The aim was to find the pressure at which the lattice parameter a of TaNb3Bi4 (Pmm2) reached 3.76 Å, within 0.01 Å. This was answered with MS2 calculations in VASP 6.6.1. No runs were possible between or beyond the listed settings, which were 0, 1.5, 3 and 6 GPa.

The first run, at 0 GPa, gave 3.81 Å. So far the value had been too high. It is known that pressure usually shortens the lattice parameters. On that basis 3 GPa was chosen next, and it gave 3.79 Å. From the last two runs, a linear estimate pointed to about 7.5 GPa. At 6 GPa, the nearest setting available, the result was 3.77 Å. With this the target was reached within the tolerance. The search took three runs in total.